Among 13 crystals that contain gallium, one with a band gap of 0.729 eV, within 0.080 eV, is sought. The band gap is obtained with revTPSS in VASP, one candidate per run. The crystal structures were relaxed with LDA before these calculations.

Known values of mean atomic mass for all candidates are listed here.

```
candidate	mean atomic mass (u)
Y6GaInN8 (C2/m)	51.9
Lu2AlGaO6 (P-6m2)	54.3
Ga4AsP3 (Pmm2)	55.8
GaAlAs2 (Cm)	61.6
GaAlAs2 (Pmn2_1)	61.6
GaAgTeO (R3m)	80.3
ScGaN2 (Cm)	35.7
GaAgSO (R3m)	56.4
GaAgSeO (R3m)	68.1
Ga4Sb3As (Pmm2)	89.9
GaAlAs2 (Pmc2_1)	61.6
Ga2SbAs (R3m)	84.0
GaAlAs2 (P3m1)	61.6
```

The candidates are crystals that contain gallium. For such crystals that contain gallium, earlier results link a higher mean atomic mass with a smaller band gap in most cases. The choice relies on this link. The first calculation, for GaAgTeO, yields a band gap of 0.000 eV. The value falls short of the target, so the search moves to a lower mean atomic mass. GaAgSeO, at 68.1 u, gives 0.000 eV. The result is too low, so the next candidate has a lower mean atomic mass: GaAgSO, at 56.4 u. It gives 0.000 eV. To bring the value up, ScGaN2 is calculated next, with a lower mean atomic mass of 35.7 u. It yields 1.997 eV. Fitting a straight line to the last two points gives a target mean atomic mass near 48.8 u. Y6GaInN8, with 51.9 u, is the nearest candidate left and gives 0.763 eV. After five runs, Y6GaInN8 gives 0.763 eV and meets the target.